For Ti3VSi2Ge2 (Pm), the question is which biaxial strain in the (010) plane gives a volume per atom of 14.92 Å³, within 0.03 Å³. Calculations with SevenNet-0, run in SevenNet, are used to answer it. The runs were limited to -2.4, -1.2, 0, +1.2 and +2.4 %, and any answer has to be chosen from among these settings.

The search starts at 0 %, and the value there is 15.04 Å³.
The value so far is too high. Since stretching a crystal usually gives it more volume, the next setting to try is -1.2 %, which gives 14.90 Å³.
That result is close enough to the target of 14.92 Å³, and no further runs are needed.